### Crystals of space group P6_3/mmc that contain carbon screened by formation energy

Out of 11 crystals of space group P6_3/mmc that contain carbon, one with a formation energy of −0.36 eV/atom is sought, within 0.05 eV/atom. Each candidate is calculated in turn with PBEsol in Quantum ESPRESSO.

The table below gives the volume per atom of every candidate, taken from earlier calculations.

```
candidate  volume per atom (Å³)
Nb2GaC                     14.1
MoC                        10.2
Nb2PC                      13.3
AgBC                       10.0
Nb2AlC                     14.3
ReC2                        9.4
V2PC                       10.8
Zr2CS                      15.0
Ta2PC                      13.2
ScAl3C3                    11.5
Zr2Al3C4                   11.8
```

The search relies on a trend seen in earlier results for crystals of space group P6_3/mmc that contain carbon. Those with a larger volume per atom mostly have a lower formation energy. For a start, AgBC is taken. Its formation energy is 0.35 eV/atom. Too high. The search moves to a larger volume per atom and takes Zr2Al3C4 (11.8 Å³). Its result is −0.52 eV/atom. A straight line through the last two results reaches the target at a volume per atom near 11.5 Å³. Next is ScAl3C3, closest at 11.5 Å³, which gives −0.38 eV/atom. This crystal meets the target, which ends the search after three runs.